Tuning the density of GaInAs2 (Amm2) through the share of As replaced by P

To find the share of As replaced by P at which GaInAs2 (Amm2) attains a density of 5.52 g/cm³, within 0.04 g/cm³, we performed a series of PET-OMAD-S+D3(BJ) calculations with UPET. Since runs are possible only at 0, 12.5, 62.5, 87.5 and 100 %, the answer is restricted to these values.

The first calculation, at 100 %, gives 4.65 g/cm³.

With the first run at the edge of the range giving too low a value, the search could continue in one direction only, and the run at 87.5 % then gave 4.79 g/cm³.

From a linear estimate through the previous two runs, the target should lie at about 22 %. The closest setting that can be used is 12.5 %, and it gives 5.55 g/cm³.

This value lies within the tolerance, so the search was complete after three runs.